## Which share of Mg replaced by Cd gives Mg3ZnO4 (Pmmm) the wanted lattice parameter a

The task for Mg3ZnO4 (Pmmm) is to find the share of Mg replaced by Cd that brings its lattice parameter a to 3.205 Å, within 0.010 Å, using PBEsol calculations in the unnamed plane-wave code. Of all possible settings, only 0, 33.3, 66.7 and 100 % can be used in a run.

At 100 %, the first calculation returns 3.224 Å. With the starting run at the edge of the range and its value too high, all remaining candidates lie on one side. Result for 66.7 %: 3.199 Å. This meets the tolerance. Search finished.